From a set of 13 crystals that contain silicon, a crystal with a mean nearest-neighbour distance of 1.787 Å (tolerance 0.030 Å) is sought. The calculations are carried out with PET-OMAD-S in UPET, for one candidate at a time. The table below gives the known mean atomic mass for every candidate.

\begin{tabular}{lrr}
\hline
candidate & structure & mean atomic mass (u) \\
\hline
MgSiN2 & P3m1 & 20.1 \\
Si4Ge & R-3m & 37.0 \\
TiPdSi2 & Pmn2\_1 & 52.6 \\
TiTa2WSi4 & Pmm2 & 88.2 \\
PdSi & NiAs type & 67.3 \\
TiPtSiGe & Pmn2\_1 & 85.9 \\
LaAu2Si2 & I4/mmm & 117.8 \\
Si3GeO8 & C2/m & 23.7 \\
Ti3SiGe2 & P6\_3/mmc & 52.8 \\
CoNiSiGe & Pmc2\_1 & 54.6 \\
MgSiP2 & I-42d & 28.6 \\
SiGe2PbO8 & Cmm2 & 42.4 \\
CaSi2 & P4\_332 & 32.1 \\
\hline
\end{tabular}

Previous results for crystals that contain silicon suggest that the mean nearest-neighbour distance is mostly larger when the mean atomic mass is higher, and the candidates are chosen accordingly. CoNiSiGe is taken as the starting candidate, and its mean nearest-neighbour distance is found to be 2.284 Å. With the value too high, MgSiN2 is chosen next for its lower mean atomic mass of 20.1 u. The calculation returns 1.786 Å. This lies within the tolerance around the target of 1.787 Å, so this crystal is the one sought. The search required two runs.